### Finding the biaxial strain in the (0001) plane that gives SiC (P6_3mc) the wanted density

To find the biaxial strain in the (0001) plane for which the density of SiC (P6_3mc) equals 3.10 g/cm³ within 0.01 g/cm³, we run a series of WC calculations in SIESTA 5.4.2. The choice is restricted to the settings -1.2, 0, +1.2 and +2.4 %, since runs are possible at these values only.

We start at -1.2 %, which gives 3.24 g/cm³. So far the value is too high. Since stretching a crystal usually lowers its density, the next run moves to the side that this points to, with 0 %, and gives 3.17 g/cm³. A linear estimate through the two most recent results points to about +1.2 %. At +1.2 %, the nearest setting available, we get 3.10 g/cm³. This is close enough to the target of 3.10 g/cm³, within the tolerance, and the search ends after three runs.